Search over biaxial strain in the (0001) plane for a target in-plane stress of ZnSiN2 (R-3m)

The target is an in-plane stress of -4.6 GPa for ZnSiN2 (R-3m), with a tolerance of 1.0 GPa. The setting varied is biaxial strain in the (0001) plane, and each point is calculated with PET-OMAD-S in UPET. Only -1.6, -0.8, +0.8 and +1.6 % can be used as settings for the runs.

We start at -1.6 % and obtain -10.1 GPa.

The search moves to -0.8 %, because the value is too low and more stretching needs more tensile stress. The result there is -4.9 GPa.

With the result this close to -4.6 GPa, within the tolerance, no further runs are needed. The search took two runs.